Which of 14 crystals of space group Pmmm has a formation energy of 0.3959 eV/atom, to within 0.0900 eV/atom? We calculate the formation energy with PBE in GPAW, one candidate at a time.

The mean atomic mass is already known for every candidate and is listed below.

| candidate | mean atomic mass (u) |
|---|---|
| AgIrRu2 | 125.6 |
| Na2In3SnPb2 | 115.4 |
| Zr3Hf | 113.0 |
| Zr2NbVSi4 | 54.8 |
| HfIrRu2O8 | 58.4 |
| Si3GeO8 | 23.7 |
| LiLaSnP2 | 65.3 |
| Hf2NbVSi4 | 76.6 |
| Ti2NbVSi4 | 44.0 |
| GaNi2Cu2Ag3 | 79.7 |
| ZrSiGe2O8 | 32.7 |
| BaSrMnCoO5 | 46.5 |
| Cs2Pb2I3Cl3 | 116.7 |
| Ta4Si3Ge | 110.1 |

Earlier results for crystals of space group Pmmm show that those with a higher mean atomic mass mostly have a higher formation energy. This guides the choice of the next candidate. The search begins with LiLaSnP2, which gives -0.7593 eV/atom. To bring the value up, we pick Ta4Si3Ge, whose mean atomic mass of 110.1 u is higher. This yields -0.1862 eV/atom. The result lies below the target. We therefore move to Cs2Pb2I3Cl3, with a higher mean atomic mass of 116.7 u, and obtain -1.3298 eV/atom. This is a step in the wrong direction: Cs2Pb2I3Cl3 departs from the target despite the rule of thumb. So the mean atomic mass does not decide everything, and we carry on. To bring the value up, we pick AgIrRu2, whose mean atomic mass of 125.6 u is higher. This yields 0.3604 eV/atom. That matches 0.3959 eV/atom within the tolerance, so this crystal is the one sought, found after four runs.